Which of 14 point defects in crystals that contain gallium has a defect formation energy of 1.31 eV within 0.10 eV? To answer this, candidates were calculated one after another using PBE as implemented in GPAW 26.7.0.

Each candidate's maximum shift of a host atom is already known from earlier calculations, and the values are tabulated as follows.

| candidate | crystal structure | defect | max. shift of a host atom (Å) |
|---|---|---|---|
| Al3GaB2As6 | Cm | As vacancy (site 2 of 6), cell of 35 atoms | 0.48 |
| Ga4SbAs3 | R3m | As vacancy (site 1 of 3), cell of 31 atoms | 1.33 |
| AlGa5As6 | P3m1 | As-on-Ga antisite (site 5 of 5), cell of 36 atoms | 0.18 |
| Ga2S3 | Cc | Li interstitial, cell of 31 atoms | 0.19 |
| Ga2InAs3 | P3m1 | In interstitial, cell of 25 atoms | 2.43 |
| Al2GaAs2P | P3m1 | Al-on-Ga antisite, cell of 24 atoms | 0.01 |
| YGa2 | P6/mmm | Ga-on-Y antisite, cell of 24 atoms | 0.16 |
| Hf2Ga | I4/mcm | Ga interstitial, cell of 25 atoms | 0.59 |
| AlGaInAs3 | Imm2 | As vacancy (next to 2 Al and 2 In), cell of 29 atoms | 0.57 |
| Ga2FeSe4 | P-42m | Ga vacancy, cell of 27 atoms | 0.20 |
| GaInSe2 | – | In vacancy, sheet, cell of 31 atoms | 0.78 |
| LiGaAsI | R3m | I-on-Li antisite, cell of 28 atoms | 0.99 |
| CsRbGa2S4 | C2 | Rb-on-Cs antisite, cell of 32 atoms | 0.11 |
| AlGa2As3 | P3m1 | As vacancy (next to 1 Al and 3 Ga), cell of 23 atoms | 0.43 |

Previous results for point defects in crystals that contain gallium show a general tendency for the defect formation energy to be higher when the maximum shift of a host atom is larger, and candidates were chosen with this in mind. The calculation for the Rb-on-Cs antisite in CsRbGa2S4, the first candidate, gives 0.13 eV. The value lies below the target. The next candidate, the In vacancy in GaInSe2, has a larger maximum shift of a host atom of 0.78 Å and yields 2.82 eV. Joining the last two points by a straight line suggests a maximum shift of a host atom of roughly 0.40 Å. We therefore calculated the As vacancy in AlGa2As3 (0.43 Å), the closest of those left, obtaining 2.98 eV. The result for the As vacancy in AlGa2As3 moved away from the target, contrary to the rule of thumb, so the maximum shift of a host atom is evidently not the only factor. As the result exceeds the target, we turned to the Ga-on-Y antisite in YGa2, whose maximum shift of a host atom is smaller (0.16 Å). The calculated value is 1.31 eV. This crystal meets the requirement, and no further candidates were examined.